## Volume per atom of ZrTi4N5 (I4/m) as a function of biaxial strain in the (001) plane

The runs below seek the biaxial strain in the (001) plane at which ZrTi4N5 (I4/m) has a volume per atom of 10.09 Å³, within 0.02 Å³. All of them were carried out with r2SCAN in VASP. Because runs are possible only at -1, 0, +1 and +2 %, any setting outside this list lies beyond what the data set can address.

A first calculation at -1 % returns 9.94 Å³.

The value so far was too low, and since stretching a crystal usually gives it more volume, the search moved to 0 %, which gave 10.10 Å³. As this lies within the tolerance of the target, the search ended at this point.